This search goes through 10 bismuth-doped crystals to find a change in volume per atom of 0.71 %, within 0.08 %. One candidate is calculated at a time, using PBEsol in VASP 6.6.1. Known values of the distance to the site's neighbours, from earlier calculations, are listed for each candidate below.

```
candidate   crystal structure                                                                defect  mean distance to neighbours (Å)
MgSc2Se4             I4_1/amd                                            Bi-doped, cell of 28 atoms                             2.75
SrAg4Sb2                 R-3m                                            Bi-doped, cell of 28 atoms                             3.10
Zn3CdSeS3                  Pm     Bi-doped, +1% biaxial strain in the (001) plane, cell of 32 atoms                             2.65
RuSb2                    Pnnm                                            Bi-doped, cell of 24 atoms                             2.91
CoSn2                  I4/mcm                                            Bi-doped, cell of 24 atoms                             3.16
TaNb2N3                 P-6m2  Bi-doped, +1.5% biaxial strain in the (0001) plane, cell of 24 atoms                             2.42
Ba2SnO4                I4/mmm                                            Bi-doped, cell of 35 atoms                             2.20
Si2GeSn3N8                 Pm                                            Bi-doped, cell of 28 atoms                             2.16
SnSiO4                   Cmmm   Bi-doped, +1.5% biaxial strain in the (001) plane, cell of 24 atoms                             2.19
SnPb3Te3Se             P4/mmm                                            Bi-doped, cell of 32 atoms                             3.19
```

Among bismuth-doped crystals, a larger distance to the site's neighbours mostly goes with a smaller change in volume per atom, according to earlier results. The search uses this as a guide.

The first calculation, for Bi-doped SnPb3Te3Se, gives 0.48 %. That is too low, so the next candidate has a smaller distance to the site's neighbours: Bi-doped SrAg4Sb2, with 3.10 Å. It gives 0.60 %. Joining the last two results by a straight line suggests a distance to the site's neighbours of about 3.02 Å. Bi-doped RuSb2, at 2.91 Å, is the nearest remaining candidate and gives 0.74 %. This crystal is the one that was looked for, and the search ends after three runs.